# A target density among crystals that contain ruthenium

Among 12 crystals that contain ruthenium, which has a density of 8.9 g/cm³? We accept a deviation of 0.2 g/cm³. The density comes from PBEsol calculations in the unnamed code, one candidate at a time.

As a guide, here is the known mean atomic mass of every candidate.

```
candidate,structure,mean atomic mass (u)
IrRu,P4/nmm,146.64
NiPt2RuSi4,Pm,82.78
ZrRuSi,P-62m,73.46
FeRu2Sn3,Imma,102.35
NbAl2Ru3,P-3m1,75.01
Pt3RuSiGe3,Pm,116.54
V4CoRu,P4/mmm,60.63
Ni2PdRuSi2Ge2,Pm,65.79
ZrRuP,Pnma,74.42
CuAgIrRu,P3m1,116.18
LaRu2,P6/mmm,113.68
Al4NiPtIrRu,Pmmm,81.87
```

Earlier results on crystals that contain ruthenium show mean atomic mass and density rising together in most cases. So a higher mean atomic mass points to a higher density.

ZrRuP is tried first. Its density is 8.3 g/cm³. Since the value is too low, the next candidate has a higher mean atomic mass. That is Al4NiPtIrRu, with 81.87 u. Its result is 10.4 g/cm³. The last two results, joined by a straight line, point to a mean atomic mass of about 76.55 u. Nearest among the remaining crystals is NbAl2Ru3, with 75.01 u. Its result is 8.9 g/cm³. So this crystal is the one. The search took three runs.